Searching among crystals of space group P3m1 for a chosen band gap

One at a time, 10 crystals of space group P3m1 are examined with PBE in VASP 6.6.1 to find a crystal whose band gap comes to 1.42 eV, within 0.03 eV. Earlier calculations provide the formation energy of each candidate, as listed below.

| candidate | formation energy (eV/atom) |
|---|---|
| Ti2NbMoN4 | −1.092 |
| SiGe4Pb3 | 0.221 |
| TaCrP2 | 0.026 |
| Zn3HgSeS3 | −0.580 |
| MgGeSbN | −0.120 |
| YAl2InN4 | −0.868 |
| AlIn5N6 | −0.080 |
| Pb2SbCl | −0.405 |
| ScAl2BP4 | −0.388 |
| Zn4Te3Se | −0.501 |

Earlier results for crystals of space group P3m1 show that those with a higher formation energy mostly have a smaller band gap, and this guides the choice among the candidates.

1. The first candidate is ScAl2BP4, whose band gap comes out as 0.82 eV.
2. The result falls short of the target, and the search turns to a lower formation energy. The choice is YAl2InN4, at −0.868 eV/atom, which yields 1.40 eV.

The result identifies this crystal as the one sought, which concludes the search.